Among 8 crystals that contain aluminium, which one has a formation energy of −0.58 eV/atom, to within 0.10 eV/atom? Each candidate is calculated in turn with PBEsol, using the unnamed plane-wave code.

The mean atomic mass needs no calculation, as it is known for all candidates. It is shown in the table below.

```
candidate                 mean atomic mass (u)
Al2W (P6_222)                            79.27
Al3Rh (P6_3/mmc)                         45.96
GdAl2GaO6 (Cm)                           37.69
AlGaCo2Cu2Ru2 (P4mm)                     67.98
TiAl2Mo (I4/mmm)                         49.45
VAlO3 (cubic perovskite)                 25.18
Al2O3 (R-3)                              20.39
TiAl2Ag (P3m1)                           52.43
```

In earlier results for crystals that contain aluminium, crystals with a higher mean atomic mass have usually had a higher formation energy. The search makes use of this trend.

The search begins with TiAl2Mo, for which the result is −0.32 eV/atom.

To bring the value down, we pick a crystal with a lower mean atomic mass: Al3Rh, at 45.96 u. This gives −0.64 eV/atom.

That is within the tolerance, so the search ends here after two runs.